How to screen crystals of space group Cm for a target band gap

In this example, the question is which of 12 crystals of space group Cm has a band gap of 0.93 eV, within 0.10 eV. We calculate the band gap for one candidate at a time, using rSCAN in GPAW 26.7.0. As a preparation step, all crystal structures were relaxed with PBEsol. As a starting point, the known mean atomic mass of every candidate is listed in the table below.

```
candidate     mean atomic mass (u)
Al4SbAs2P                       51
Ga4SbAs2P                       73
YAl4GaN6                        29
In6AsP5                         77
In6SbAs5                        99
Ge4As2IBr                       81
In4SbAs2P                       95
Al2GaP3                         36
ScAlGaIn3N6                     48
Al2Ga2SbAsP2                    57
KPH2SO3                         19
NbAsP                           66
```

What do earlier results for crystals of space group Cm tell us? Mostly, a higher mean atomic mass goes together with a smaller band gap, and we will let this guide the choice.

The first candidate is In4SbAs2P, and its band gap comes out as 0.00 eV. Because the result is too low, we choose Ge4As2IBr, whose mean atomic mass of 81 u is lower. Its result is 0.00 eV. That falls short, so the next candidate is NbAsP, with a lower mean atomic mass of 66 u. Its result is 0.00 eV. This is too low, so a crystal with a lower mean atomic mass is taken next: Al4SbAs2P, with 51 u. It gives 1.18 eV. Next, we draw a straight line through the last two results. It meets the target near a mean atomic mass of 54 u, so we take Al2Ga2SbAsP2, the closest remaining candidate at 57 u, and get 0.90 eV. That value is close enough to the target of 0.93 eV, and this crystal is the one the search was after. It took five runs.